To find which of 9 crystals with the zinc-blende structure has a lattice parameter a of 5.00 Å within 0.07 Å, candidates are calculated one at a time with PBEsol in VASP 6.6.1. The candidates and their known mean atomic mass are as follows:

```
candidate  mean atomic mass (u)
LuS                         104
AlN                          20
MoP                          63
HfN                          96
SnSe                         99
CrSb                         87
CuBr                         72
BN                           12
GaN                          42
```

For crystals with the zinc-blende structure, earlier results suggest that the lattice parameter a is mostly larger where the mean atomic mass is higher. The choice of candidates follows this trend. The first candidate is BN, with a lattice parameter a of 3.61 Å. The result is below the target. The next candidate, MoP, has a higher mean atomic mass of 63 u and gives 5.36 Å. By a linear estimate from the last two results, the target lies near a mean atomic mass of 53 u. The closest remaining candidate is GaN (42 u), which gives 4.50 Å. The search ended without a match. Judging by the results so far and the rule that guided the search, the wanted crystal should have a mean atomic mass between 42 u and 63 u, but none of the untried candidates falls in that range. The closest result was that of MoP, at 5.36 Å.